Using optB88-vdW in SIESTA, we calculate the electron affinity of 9 films with (100) faces one by one until one reaches 2.29 eV within 0.09 eV. The crystal structures were relaxed beforehand with r2SCAN.

Earlier calculations give the following band gap for the candidates:

```
candidate           crystal structure              film  band gap (eV)
YClO(100)                      P4/nmm             7.7 Å          4.500
Sr2TiSnO6(100)                 P4/mbm            11.3 Å          2.314
LaZnSbO(100)                   P4/nmm             8.4 Å          0.605
AlGa2Sb3(100)                    Imm2             4.3 Å          1.177
AlGa4As5(100)                    Imm2             8.1 Å          1.182
AlIn2As3(100)                   I-4m2             6.3 Å          0.469
LiC(100)                         Immm             5.4 Å          3.480
Mg2Cd2HgTeSe4(100)                 C2             9.7 Å          1.136
Ge(100)                      P4_32_12  11.9 Å, H-capped          1.058
```

Earlier results for films with (100) faces show that those with a larger band gap mostly have a smaller electron affinity. This guides the choice.

We start with AlGa4As5(100). Its electron affinity comes out as 3.94 eV.

The result is above the target, so the next candidate has a larger band gap. LiC(100), at 3.480 eV, gives 2.56 eV.

This is too high, so next is a crystal with a larger band gap: YClO(100), with 4.500 eV. It gives 2.29 eV.

With the target, 2.29 eV, met, this is the crystal sought. The search ends after three runs.